**Tuning the ionisation energy of MgI2 (single layer) by strain along the line at right angles to a shortest lattice vector under uniaxial stress**

Using GPAW with HSE06@PBE, runs at several values of the strain along the line at right angles to a shortest lattice vector under uniaxial stress are made until the ionisation energy of MgI2 (single layer) is within 0.006 eV of 6.838 eV. The crystal structures were relaxed with PBEsol before these calculations. Runs are available only at the following settings: -1.6, -0.8, 0, +0.8 and +1.6 %.

Starting at 0 %, the calculation gives 6.940 eV. Too high so far. To find out which way to move, a second run is done at -1.6 %, with a result of 6.837 eV. The result lies within the tolerance, and the search is finished. To hit 6.838 eV exactly, interpolation between the runs gives a setting of about -1.584 %.